Target volume per atom: a search over crystals of four elements

Among 10 crystals of four elements, which reaches a volume per atom of 24.34 Å³ to within 0.30 Å³? Calculations with VASP 6.6.1 at the r2SCAN+D3(BJ) level, one crystal at a time, decide it.

Each candidate with its known mean atomic mass:

```
candidate     structure  mean atomic mass (u)
Nb3MoSeS7          P3m1                  56.5
HfPt3Te4Se4        P3m1                 132.5
Si3GeC2O4            C2                  24.5
Bi2Sb2Te3Se3       C2/m                 128.1
WMo3Se2S6          Imm2                  68.5
GaAgTeSe            R3m                  96.0
NbW3Te4S4            Pm                 106.9
HfTaSnSe6          P3m1                 105.8
Al8Sb4As3P        I-4m2                  59.9
Ge4TeSe4S3         P3m1                  69.2
```

For crystals of four elements, earlier results mostly pair a higher mean atomic mass with a larger volume per atom, and this guides the search.

The first candidate is WMo3Se2S6, with a volume per atom of 18.55 Å³.

Below the target, hence HfTaSnSe6 next, whose mean atomic mass of 105.8 u is higher. Result: 24.44 Å³.

The result is within tolerance, so this is the crystal sought, and the search ends after two runs.